## Which biaxial strain in the (0001) plane gives WMoSe4 (P-6m2) the volume per atom we want?

We want to know at which biaxial strain in the (0001) plane the volume per atom of WMoSe4 (P-6m2) comes to 19.104 Å³, allowing 0.050 Å³ either way. PET-OMAD-S+D3(BJ) calculations in UPET 0.3.1 will tell us. The settings you can choose from are -1.2, 0, +1.2 and +2.4 %, and nothing in between can be run.

Starting at +2.4 %, we obtain 19.418 Å³. The current value is too high. We know that stretching a crystal usually gives it more volume. That points to +1.2 % as the next setting, and it gives 19.086 Å³. The result is within the tolerance, and the search is finished after two runs.